This section shows how the shear strain between [010] and [100] needed for a mean nearest-neighbour distance of 2.314 Å in Co3Ni4PtSi4 (Pm) can be found by calculation. We accept a deviation of 0.001 Å and use SevenNet-0 in SevenNet. The calculations can be carried out only at the following settings: 0, +1.2, +2.4 and +3.6 %.

A first calculation is made at 0 %. The result is 2.324 Å. Since the first run sat at the edge of the available settings and its value was too high, the remaining settings all lie on one side. Of these, +1.2 % is tried next and gives 2.320 Å.

Since the last step brought us closer without reaching the target, we continue in the same direction to +2.4 %. The result is 2.317 Å. A straight line through the last two results reaches the target at about +3.6 %. The nearest available setting is +3.6 %, which gives 2.314 Å. The result meets the target of 2.314 Å within the tolerance, and no further runs are needed.